Thickness of a film with (10-10) faces and the net spin moment per atom of MnNiTe2 (P-3m1)

For MnNiTe2 (P-3m1), the thickness of a film with (10-10) faces is sought that gives a net spin moment per atom of 0.858 μB to within 0.004 μB. Each setting is evaluated with PBE in VASP. Because the runs were restricted to 3.5, 7, 10.5 and 14.1 Å, intermediate settings are not considered here.

At 14.1 Å, the initial calculation yields 0.848 μB. Because the opening run at the extreme end of the range already produced a value below the target, the search could move in one direction only. At 7 Å the result was 0.869 μB. The target lies between the results at 7 Å and 14.1 Å, so the next run is made at 10.5 Å, between the two. It gives 0.857 μB. This lies within the tolerance, and the search ends.